The question is which strain along [001] under uniaxial stress brings the density of Nb2AsP (Cm) to 7.47 g/cm³, within 0.01 g/cm³. Each run uses PBEsol in GPAW. The search is limited to runs at -2, -1, 0, +1 and +2 %.

The search starts at 0 % and gets 7.42 g/cm³. Because stretching a crystal usually lowers its density, a value that is too low points to -1 %. That setting gives 7.44 g/cm³.

The last two runs, joined by a straight line, point to about -2.5 %. -2 % is the closest available and gives 7.47 g/cm³. This is within tolerance of the target, 7.47 g/cm³, and the search ends after three runs.